The task is to find the pressure at which the volume per atom of NiPdPt2Ge4 (Pm) reaches 15.494 Å³, to within 0.030 Å³. Calculations with WC in SIESTA 5.4.2 are used to answer it. Only the settings 0, 1.5, 3, 4.5 and 6 GPa are available for calculation.

We began at 6 GPa, which gives 15.099 Å³. Because pressure lowers the volume per atom, a value that is too low points towards 3 GPa. That setting is run next and yields 15.349 Å³. A straight line through the last two runs suggests 1.3 GPa. The nearest setting that can be used is 1.5 GPa, giving 15.484 Å³. The result is within tolerance of the target of 15.494 Å³, and the search closes here.